At which biaxial strain in the (111) plane does ScSe (rock salt) reach a volume per atom of 19.547 Å³, to within 0.040 Å³? This is settled by r2SCAN calculations run in GPAW 26.7.0. We can run at -4.5, -3, -1.5 and 0 %, with nothing in between.

Starting point 0 % yields 20.352 Å³. Because stretching a crystal usually gives it more volume, a value that is too high means stepping toward -3 %. Result: 19.844 Å³.

The target should fall at about -4.8 %, going by a straight line through the last two runs. -4.5 % is the nearest available choice and gives 19.575 Å³. This meets the tolerance. Search finished.